# Fermi velocity of InTe (rock salt) as a function of pressure

This section finds the pressure giving InTe (rock salt) a Fermi velocity of 11.55 ×10⁵ m/s, within 0.08 ×10⁵ m/s, using PBE calculations in FLEUR MaX-R8.1. Crystal structures were relaxed with PBEsol before these calculations. The data set contains runs at 0, 2, 4, 6 and 8 GPa and at no other settings.

At 0 GPa, the first calculation yields 9.96 ×10⁵ m/s. Result of the first run, at an extreme setting: too low. Settings on one side are therefore excluded, and 4 GPa is run next. It gives 10.85 ×10⁵ m/s.

A straight line through the last two runs reaches the target at about 7.1 GPa. The nearest available setting is 8 GPa, which gives 11.50 ×10⁵ m/s. That lies within the tolerance, so no further runs are made.